## Screening crystals of space group P3m1 by band gap

Calculations with WC in SIESTA, made for one candidate at a time, are to find which of 8 crystals of space group P3m1 has a band gap of 1.6 eV, within 0.1 eV. Relaxation of the crystal structures had been done with PBEsol before the present calculations.

The following table gives the known mean atomic mass of every candidate.

```json
[
  {"candidate": "FeMoAsP", "mean atomic mass (u)": 64.42},
  {"candidate": "Co7Au2Sn3", "mean atomic mass (u)": 96.88},
  {"candidate": "AlGa7P8", "mean atomic mass (u)": 47.68},
  {"candidate": "Y3AlN4", "mean atomic mass (u)": 43.72},
  {"candidate": "Ga6SbAs5", "mean atomic mass (u)": 76.23},
  {"candidate": "YAl4BN6", "mean atomic mass (u)": 24.31},
  {"candidate": "LaYSc2O6", "mean atomic mass (u)": 41.37},
  {"candidate": "HfTi2CN2", "mean atomic mass (u)": 52.37}
]
```

For crystals of space group P3m1, previous results indicate that the band gap is mostly smaller where the mean atomic mass is higher. The search uses this to select candidates.

First, AlGa7P8 is calculated. Its band gap comes out as 1.3 eV.

The result is too low. The next candidate therefore has a lower mean atomic mass: LaYSc2O6, at 41.37 u, which gives 3.2 eV.

A straight line through the last two results puts the target at a mean atomic mass of about 46.68 u. Among the crystals left, Y3AlN4 comes nearest, with 43.72 u, and it gives 1.6 eV.

It is thus the crystal that was looked for.